Crystals of space group Amm2: a search on effective hole mass

Which of 8 crystals of space group Amm2 gives an effective hole mass of 1.665 mₑ? We accept results within 0.040 mₑ. Calculations use optB86b-vdW in VASP 6.6.1, one candidate at a time. Structure relaxation was done separately, with PBEsol.

For each candidate, the minimum direct gap is known from earlier calculations. The table lists these values.

| candidate | minimum direct gap (eV) |
|---|---|
| Ba2ZrGeO6 | 2.5 |
| Ca2ZrGeO6 | 3.3 |
| ZrGePb2O6 | 2.5 |
| ZrTiPb2O6 | 2.2 |
| Sr2ZrGeO6 | 2.8 |
| BaSrZr2O6 | 3.6 |
| Si7Ge | 0.6 |
| HfTiPb2O6 | 2.3 |

For crystals of space group Amm2, earlier results link minimum direct gap and effective hole mass. A larger minimum direct gap usually means a larger effective hole mass. The choice follows that link. Candidate 1 is Ba2ZrGeO6. It gives 1.489 mₑ. The result is below the target. The next candidate should have a larger minimum direct gap. We take Sr2ZrGeO6, whose minimum direct gap is 2.8 eV, and get 1.470 mₑ. Sr2ZrGeO6 went the wrong way. The minimum direct gap alone does not decide the outcome. Since the value is too low, we look for a larger minimum direct gap. Ca2ZrGeO6 has 3.3 eV. It gives 1.678 mₑ. This crystal matches the target within the tolerance. The search is done.